Among 11 crystals of space group Cm, a crystal with a band gap within 0.080 eV of 1.420 eV is sought. Each candidate is calculated in turn with PBE, using GPAW. Structural relaxation was done separately, with PBEsol, before these calculations. The mean atomic mass of each candidate is already known and is listed below.

```
candidate     mean atomic mass (u)
Al6GaInAs2P6                  42.6
Pt2SnPb7                     195.9
Ga5As3P2                      63.5
CaHf2ZnO4F4                   50.2
MgZnGe2O6                     33.1
MnCdSeS                       69.6
Mg2ZnHgS4                     55.4
Ta3Si4Ge2C5                   61.5
AlIn3SbAsP2                   78.8
Ga2SnPbAs2P2                  84.6
MgZn6CdO8                     41.1
```

Earlier results for crystals of space group Cm show that those with a higher mean atomic mass mostly have a smaller band gap. This trend guides the choice of candidates. We start with MnCdSeS, which gives 0.311 eV. This is too low, so a crystal with a lower mean atomic mass is next: MgZnGe2O6, with a mean atomic mass of 33.1 u. It gives 1.900 eV. A straight line through the last two results puts the target at a mean atomic mass of about 44.1 u. Of the remaining candidates, Al6GaInAs2P6 comes nearest (42.6 u) and gives 1.416 eV. With a result inside the tolerance, this is the crystal sought, found after three runs.